### The biaxial strain in its plane at which NbMoSeS3 (single layer) reaches a given mean nearest-neighbour distance

The runs below search for the biaxial strain in its plane that gives NbMoSeS3 (single layer) a mean nearest-neighbour distance of 2.4558 Å, allowing 0.0007 Å either way. They were done with SevenNet-l3i5 in SevenNet. Within this data set, results can only be looked up at -1, -0.5, 0, +0.5 and +1 %.

The search starts at +0.5 %, where the result is 2.4571 Å.

The value so far is too high. Since stretching a crystal usually moves its atoms apart, the next run uses 0 %, which gives 2.4537 Å. No setting meets the tolerance. The target of 2.4558 Å lies between the results for 0 % and +0.5 %, which are neighbouring settings, but neither result is close enough. The closest is +0.5 %, with 2.4571 Å. A straight line between the two results reaches 2.4558 Å at about +0.31 %.